Finding a crystal with a chosen density among crystals of space group Amm2

Which of these 11 crystals of space group Amm2 has a density of 5.45 g/cm³, within 0.20 g/cm³? I calculate the density one candidate at a time, with r2SCAN in VASP. The mean atomic mass of each candidate is already known:

| candidate | mean atomic mass (u) |
|---|---|
| K3Ta2NbB2O12 | 39.29 |
| AlIn2BSb2As2 | 82.60 |
| Cd3HgTeSeS2 | 101.06 |
| ZrNbIr2 | 142.14 |
| Y3Mg3Ag2Au | 83.59 |
| Zr2VW3Si3 | 96.57 |
| Ni4Pt2Si3 | 78.80 |
| Ca4Bi2PN | 77.91 |
| Ag2PtI3Br | 124.49 |
| Zr2TiMoSi8 | 45.91 |
| AlB3Sb4 | 68.31 |

For crystals of space group Amm2, I know from earlier results that the density is mostly higher when the mean atomic mass is higher. I pick candidates accordingly.

The first calculation, for K3Ta2NbB2O12, gives 4.96 g/cm³. That is below the target. Next is Zr2TiMoSi8, with a higher mean atomic mass of 45.91 u. Result: 4.95 g/cm³. The result for Zr2TiMoSi8 moved away from the target, against the rule of thumb. So the mean atomic mass is not all that counts. I continue. Being too low, this pointed to a crystal with a higher mean atomic mass. The choice was AlB3Sb4, with 68.31 u, and it gave 5.39 g/cm³. That is the crystal sought. I needed three runs to find it.